# Search over pressure for a target minimum direct gap of ZrTi3O8 (C2/m)

Runs with PBE in CP2K 2026.2 were carried out on ZrTi3O8 (C2/m) to find the pressure that gives a minimum direct gap of 1.90 eV, within 0.01 eV. Calculations can be carried out only at the following settings: 0, 3, 6 and 12 GPa.

A first run was made at 0 GPa, giving 1.85 eV. The first run used an extreme setting and gave too low a value. The search can therefore proceed in one direction only, and 3 GPa is selected next. The result is 1.88 eV. The linear estimate based on the last two runs is about 5.0 GPa. Since 6 GPa is the nearest available setting, it was chosen, giving 1.90 eV. As the target is reached within the tolerance, the search is stopped. Three runs were made in all.